The task: among 14 crystals of space group P6/mmm, find one with a volume per atom of 13.196 Å³, within 0.700 Å³. Each candidate is calculated in turn with SCAN in VASP 6.6.1. We already have the mean atomic mass for all candidates:

```
candidate  mean atomic mass (u)
Ta                        180.9
SrGa2Au3                  136.3
SrGa2Pt3                  135.4
TiB2                       23.2
SrGa2Ir3                  134.0
HfSi2                      78.2
SnSb                      120.2
CdCu5                      71.7
TaGa2                     106.8
TaB2                       67.5
HfB2                       66.7
SrGa2Ag3                   91.8
LaPd5                     111.8
In                        114.8
```

Among crystals of space group P6/mmm, a higher mean atomic mass mostly goes with a larger volume per atom. Earlier results show this. We use it to pick the next candidate.

For SrGa2Pt3, the first candidate, the calculation gives 17.756 Å³.

Above target, so the search turns to a lower mean atomic mass. TaGa2 has 106.8 u and gives 15.619 Å³.

Next comes a linear estimate: a mean atomic mass of about 74.4 u. That points to CdCu5, whose mean atomic mass is 71.7 u. It gives 13.489 Å³.

It meets the tolerance. This crystal is the answer, found after three runs.